Calculations with Quantum ESPRESSO, using PBEsol, are performed candidate by candidate in order to find which of 11 crystals that contain tungsten has a formation energy of -0.366 eV/atom, within 0.090 eV/atom.

The table below lists the volume per atom of each candidate, taken from calculations carried out previously.

| candidate | structure | volume per atom (Å³) |
|---|---|---|
| IrW | Pmma | 14.71 |
| WMo4 | Fmmm | 15.44 |
| TaWMoC3 | R3 | 10.56 |
| Ga5PtW2 | P4/mmm | 15.13 |
| WSi | CsCl type | 13.91 |
| AlCuW2O8 | P2 | 10.35 |
| TaWMoN3 | P3m1 | 10.22 |
| NbReW | Cmmm | 15.82 |
| W3MoO12 | P4mm | 13.94 |
| Hf3WMo2C3N3 | P31m | 10.96 |
| InCuW2O8 | P2 | 11.49 |

The choice is guided by earlier results for crystals that contain tungsten, in which the formation energy is mostly higher where the volume per atom is larger. Starting with AlCuW2O8, one obtains a formation energy of -2.120 eV/atom. This is too low, so a crystal with a larger volume per atom is taken next: IrW, whose volume per atom is 14.71 Å³. It gives -0.308 eV/atom. This is the crystal that was looked for, and no further candidates need be examined.